### Finding the share of Ti replaced by Hf at which TiC (rock salt) has a desired density

Using VASP with PBEsol, we searched for the share of Ti replaced by Hf that brought the density of TiC (rock salt) to 11.94 g/cm³, within a tolerance of 0.40 g/cm³. Only the settings 0, 25, 50, 75 and 100 % were available for the calculations.

A first calculation was performed at 75 % and yielded 11.19 g/cm³.

The first value was too low. To find the direction of change, a run at 25 % was added, yielding 7.28 g/cm³.

The previous step moved away from the target. A run on the opposite side, at 100 %, yielded 12.96 g/cm³.

No setting satisfied the tolerance. The target of 11.94 g/cm³ fell between the results for 75 % and 100 %, which are neighbours among the available settings. 75 % gave the nearest value, 11.19 g/cm³. A straight-line interpolation between the two results reached the target at about 86 %.